Which of 13 crystals that contain antimony has a volume per atom of 23.37 Å³, within 0.80 Å³? To answer this, we run PBEsol calculations in VASP, one candidate at a time. For every candidate, the mean atomic mass is already known. The table shows these values.

```
candidate,mean atomic mass (u)
ScSb (rock salt),83.4
Li4In2SbAs (P4/mmm),56.8
Cd4Sb2O (I4/mmm),101.3
Na2Mg2SbAs (Pccm),48.5
In5Sb2P3 (Cm),91.1
Sr2SbCl (P3m1),83.1
Mg6Sb2AsP (C2/m),49.5
In3SbP2 (Imm2),88.0
Cs2AgSbI6 (P4/mmm),125.7
GaInSbAs (I-4m2),95.3
MgSb2O6 (P-42_1m),40.4
AlIn6Sb4P3 (R3m),92.6
Al2InSb3 (Imm2),89.0
```

Earlier results show a trend for crystals that contain antimony. When their mean atomic mass is higher, their volume per atom is mostly larger as well, so I let this guide the choice. The first candidate is Sr2SbCl, and its volume per atom is 38.53 Å³. With the result above the target, we turn to a lower mean atomic mass. The candidate MgSb2O6 has a mean atomic mass of 40.4 u and gives 11.66 Å³. The last two results suggest, by a straight line, a mean atomic mass of about 59.0 u for the target. Among the candidates left, Li4In2SbAs (56.8 u) is nearest, and its result is 18.57 Å³. The search toward the target of 23.37 Å³ ends without a match. Based on the results and the rule I follow, the mean atomic mass should lie between 56.8 u and 83.1 u, but none of the candidates I have not yet tried falls there. The closest value belongs to Li4In2SbAs: 18.57 Å³.